The aim of this numerical experiment is to find the biaxial strain in the (001) plane at which the minimum direct gap of SrSiO3 (cubic perovskite) reaches 3.737 eV, within 0.010 eV, using PBEsol calculations in SIESTA. The structures used here were not relaxed in the present calculations but had previously been relaxed with HSE06. The setup permits computations at -1.5, -1, -0.5 and 0 %, and no further settings are included in the series.

Starting at −0.5 %, we obtain 3.662 eV. The result lies below the target. One run alone does not reveal the direction in which to move, so we try −1 % next and obtain 3.738 eV. With this value inside the tolerance, the search is complete after two runs. Interpolation between the results places the exact value of 3.737 eV at about −0.993 %.